**Which of the crystals that contain nitrogen has the wanted transverse speed of sound**

Which of 9 crystals that contain nitrogen has a transverse speed of sound of 3.44 km/s, within 0.05 km/s? The transverse speed of sound is calculated for one candidate at a time, with r2SCAN+SOC in the unnamed code. For each candidate, earlier calculations provide the mean nearest-neighbour distance. These values are given in the table.

```
candidate  structure  mean nearest-neighbour distance (Å)
SrTaNO2         C2/m                                 2.13
Ga4PN3         P-43m                                 2.03
NbN        rock salt                                 2.21
AlIn3N4           Pm                                 2.02
GaIn3N4           Pm                                 2.05
In4PN3         P-43m                                 2.24
SrTaNO2       Pmc2_1                                 2.09
Sr3BiN         Pm-3m                                 2.83
Al4PN3         P-43m                                 1.99
```

Earlier results for crystals that contain nitrogen show a trend. Those with a larger mean nearest-neighbour distance mostly have a lower transverse speed of sound. We use this to guide the choice.

For Ga4PN3, the first candidate, the calculated transverse speed of sound is 4.04 km/s. This is too high, so the next candidate has a larger mean nearest-neighbour distance: NbN, with 2.21 Å. It gives 3.93 km/s. The result is above the target. The next choice is In4PN3, with a larger mean nearest-neighbour distance of 2.24 Å. It gives 2.69 km/s. This search closes without a result. The target is 3.44 km/s. The results so far place the wanted mean nearest-neighbour distance between 2.21 Å and 2.24 Å. No untried candidate has a value there. The best result was 3.93 km/s, for NbN.